# Density of PbSe2 (I4/mcm) as a function of share of Se replaced by S

This section records a search for the share of Se replaced by S at which the density of PbSe2 (I4/mcm) equals 7.22 g/cm³ to within 0.05 g/cm³. All runs used TPSS in VASP 6.6.1. Calculations are possible at 0, 25, 50, 75 and 100 % only, and at no other setting.

A first calculation at 75 % gives 6.66 g/cm³. That is too low, and one run does not show which way to go, so I made a second run at 25 %. It gives 7.21 g/cm³. The result meets the target of 7.22 g/cm³ within the tolerance, so the search ends after two runs.